## Tuning PtGe (Pnma) to a set density through the biaxial strain in the (001) plane

Target: a density of 13.142 g/cm³ for PtGe (Pnma), within 0.006 g/cm³. The biaxial strain in the (001) plane is varied. Runs use SevenNet-0 in SevenNet. Runs are available only at -0.5, 0, +0.5 and +1 %.

At 0 %, the first run gives 13.181 g/cm³. Current value: too high. It is known that stretching a crystal usually lowers its density. That points to +1 %, which gives 13.094 g/cm³. A straight line through the two latest runs meets the target at about +0.45 %. At +0.5 %, the nearest setting, the run gives 13.139 g/cm³. This is within the tolerance. The search ends.